Among 13 films that contain germanium, the task is to find one with an ionisation energy of 5.46 eV, within 0.20 eV. The ionisation energy is calculated with PBE0@PBE in GPAW, one candidate at a time. The structures used here come from an earlier relaxation with PBEsol.

For each candidate, the band gap has been calculated before. These values are collected in the table below.

```
candidate         crystal structure                    film  band gap (eV)
Si3Ge(11-20)                    R3m         5.8 Å, H-capped          2.798
Si2Ge(100)                     C2/m        11.7 Å, H-capped          2.243
GeTe(11-20)                     R3m                   8.3 Å          1.475
ZrGeO4(001)                  I4_1/a                  10.5 Å          6.662
Si3Ge2(100)                    C2/m         9.8 Å, H-capped          2.248
MgGeSe3(11-20)                  R3c                   6.6 Å          2.894
Si2Ge3Sn(100)                 I-4m2         8.1 Å, H-capped          2.164
Si2Ge2PN3O2(100)                  –  10 Å, P at the surface          3.726
In2Ge2O7(110)                  C2/m                   5.2 Å          4.111
ZnGeP2(110)                   I-42d                   3.8 Å          2.734
Al2Ge2O7(001)                  C2/c                   9.1 Å          6.136
MgGeO3(11-20)                   R-3                   9.9 Å          5.132
ZnGeN2(100)                  Pna2_1                  13.6 Å          3.142
```

Among films that contain germanium, a larger band gap has mostly gone together with a higher ionisation energy in earlier results, and the search uses this to choose the next candidate.

First, Al2Ge2O7(001) is calculated, giving 9.75 eV. This is too high, so the next candidate has a smaller band gap: Si2Ge(100), whose band gap is 2.243 eV. It gives 5.27 eV. With this result, the search for a crystal near 5.46 eV is complete.